**Search over biaxial strain in the (001) plane for the target volume per atom of Sr2MgWO6 (I4/m)**

At which biaxial strain in the (001) plane does the volume per atom of Sr2MgWO6 (I4/m) reach 12.288 Å³, within 0.020 Å³? We answer this with PBEsol calculations in CP2K. Our setup supports runs at -3, -2, -1 and 0 % only.

We start at 0 % and obtain 12.436 Å³.
The current result is too high, and stretching a crystal usually gives it more volume. The next run therefore uses −2 % and yields 12.135 Å³.
A straight line through the two latest results meets the target near −1.0 %, so the next run uses −1 % and returns 12.282 Å³.
With 12.282 Å³ at −1 %, the result falls within tolerance, and the search stops after three runs.

All runs described above appear in the table below, in the order in which they ran.

| strain (%) | volume per atom (Å³) |
|---|---|
| 0 | 12.436 |
| −2 | 12.135 |
| −1 | 12.282 |